Searching crystals that contain calcium for a target maximum zone-centre phonon frequency without LO shift

Using PBEsol in GPAW 26.7.0, we look through 10 crystals that contain calcium one by one for a maximum zone-centre phonon frequency without LO shift of 260 cm⁻¹, within 9 cm⁻¹.

The bulk modulus of each candidate is already known from earlier calculations and is listed below.

| candidate | bulk modulus (GPa) |
|---|---|
| CaPbO2 (P-6m2) | 101.8 |
| CaMoSe4 (I4_1/a) | 37.5 |
| BaCa2F6 (P-3m1) | 74.6 |
| Ca4SbAsO (I4mm) | 54.7 |
| Rb2Ca2BrCl5 (Cmmm) | 25.6 |
| CaAlSbO (P6_3mc) | 56.8 |
| CaSn3 (Cu3Au type) | 51.2 |
| Ca3SeO2 (P-3m1) | 83.5 |
| Ca3SnO (Pm-3m) | 59.7 |
| Ca2SbCl (P3m1) | 29.5 |

For crystals that contain calcium, previous results suggest that the maximum zone-centre phonon frequency without LO shift is usually higher when the bulk modulus is higher. This steers the search. We start with CaSn3, which gives 185 cm⁻¹. Too low, then, so we look for a higher bulk modulus and pick CaAlSbO (56.8 GPa). The result is 756 cm⁻¹. The linear estimate from the last two results is a bulk modulus of about 51.9 GPa. The closest remaining candidate is Ca4SbAsO, at 54.7 GPa, which gives 387 cm⁻¹. We have stopped the search here. The closest value we found was 185 cm⁻¹, for CaSn3, whereas the results to date and the guiding rule put the bulk modulus of the wanted crystal between 51.2 GPa and 54.7 GPa. None of the candidates not yet tried lies within that window.